The question was at which share of Co replaced by Mn the net spin moment per atom of ZnCo3F8 (P2/m) reached 0.94 μB, within 0.03 μB. We answered it with HSEsol calculations in VASP 6.6.1. A prior relaxation with PBE supplied the crystal structures. The answer had to come from runs at 0, 33.3, 66.7 and 100 %. Those were the only settings allowed.

At 0 %, the first run gave 0.75 μB.

The first run had used the setting at one end of the range. Its result was too low. Only settings on one side were left. The next was 66.7 %. It gave 1.08 μB.

From the last two runs, a straight line gave about 38 %. We took 33.3 %, the closest available. It gave 0.92 μB.

That met the tolerance. The search was over after three runs.